We look for the biaxial strain in the (0001) plane at which SiC2 (P-3m1) has a volume per atom of 9.42 Å³. A difference of 0.02 Å³ is allowed. The runs use non-SCC DFTB in DFTB+ 25.1. The choice is limited to -1, -0.5, 0, +0.5 and +1 %. A run at a setting in between is not possible.

We start at 0 %. The result is 9.33 Å³.

So far the result is too low. Because stretching a crystal usually gives it more volume, the next setting is +1 %. It gives 9.49 Å³.

A linear estimate puts the target at about +0.56 %. We choose the nearest setting, +0.5 %. The run gives 9.41 Å³.

This meets the target. The search is over after three runs.